At which biaxial strain in the (010) plane does the strain normal to the plane of ZrWMo2N4 (P2/m) reach -1.177 %, within 0.100 %? PET-MAD-S 1.6 calculations in UPET answer this. No setting other than -2, -1, +1 and +2 % can be run.

We start at -1 % and obtain 0.941 %. The value so far is too high. Since a crystal that is stretched in a plane usually gets thinner across it, the next setting is +1 %, which gives -0.773 %.

Right direction, too small a step. The next run is further on, at +2 %, and gives -1.515 %. Neither +1 % nor +2 %, two neighbouring settings, gives a result within the tolerance, although -1.177 % lies between their results. +2 % comes closest with -1.515 %. The interpolated setting is about +1.5 %.